# Search over strain along [110] under uniaxial stress for the target uniaxial stress of SiC (zinc blende)

Runs with PBE in VASP determine at which strain along [110] under uniaxial stress the uniaxial stress of SiC (zinc blende) equals 11.9 GPa, within 1.0 GPa. We can run calculations only at -3, -1.5, +1.5 and +3 %.

We start at −3 % and obtain −14.7 GPa. Because more stretching needs more tensile stress, a result that is too low points to −1.5 % as the next setting. That run gives −7.1 GPa. The last step moved in the right direction but not far enough, so the next run goes further, to +3 %. It gives 12.5 GPa. This value falls within the tolerance, and the search concludes.